For MgZnBrN (R3m), a band gap of 2.429 eV is wanted, with a tolerance of 0.005 eV. The pressure is changed from run to run, and the band gap is calculated each time with HSE06@PBE in GPAW. For the relaxation of the crystal structures, which was done before these calculations, r2SCAN+D3(BJ) had been used. Runs are restricted to a fixed set of settings, namely 0, 0.5, 1 and 1.5 GPa.

The search is started at 0.5 GPa, where 2.466 eV is obtained.

This value is too high. From a single run it cannot be told in which direction to go, so a second run is made at 0 GPa. It gives 2.431 eV. The result is close enough to the target, 2.429 eV, and no further runs are needed. In total, two runs were made.